Among 11 crystals of space group Cc, we look for one whose minimum direct gap is 3.005 eV, allowing 0.080 eV. Each candidate's minimum direct gap is calculated in turn using PBEsol in VASP 6.6.1.

From earlier calculations, the volume per atom of each candidate is already known, and the values are listed below.

```
candidate,volume per atom (Å³)
Al3AsP2,21.2
Al2GaP3,20.4
LiNbSO2,13.2
AgHgAsS3,21.5
AlGaSbN3,13.2
In3AsP2,26.3
WSnO5,12.0
BaGa2O4,15.8
PNO,12.7
ScAlAsP,23.9
In2S3,25.4
```

Earlier results for crystals of space group Cc show that those with a larger volume per atom mostly have a smaller minimum direct gap, and we use this to guide the choice of the next candidate. We start with ScAlAsP and obtain a minimum direct gap of 1.380 eV. The result is too low, so we pick BaGa2O4, which has a smaller volume per atom of 15.8 Å³. Its calculation gives 3.010 eV. We have therefore found the crystal in question and can stop here.